For Hf8C3N3 (C2/m), we look for the biaxial strain in the (001) plane at which the density comes to 12.764 g/cm³ within 0.030 g/cm³. All runs use r2SCAN and are done in VASP. Runs can be done at -2, -1, 0, +1 and +2 %, but not at any setting in between or beyond.

At 0 %, the first result is 13.103 g/cm³. The value we have is too high, and we know that stretching a crystal usually lowers its density. That points us to +2 %. This run gives 12.777 g/cm³. This result is close enough, so no further runs are needed.